**Which strain along [001] under uniaxial stress gives SnPbTeSe (P4/mmm) the transverse strain I want**

Goal: a transverse strain of -0.068 % for SnPbTeSe (P4/mmm), within 0.010 %, by adjusting the strain along [001] under uniaxial stress. Calculations: PBEsol, VASP. I have -3, -1.5, +1.5 and +3 % to choose from when setting up runs, and nothing in between.

At -1.5 % the result is 0.071 %.

The result so far is too high. Since a crystal that is stretched in one direction usually shrinks across it, I moved to +1.5 %, which gives -0.075 %. The target of -0.068 % is met within the tolerance, and the search stops.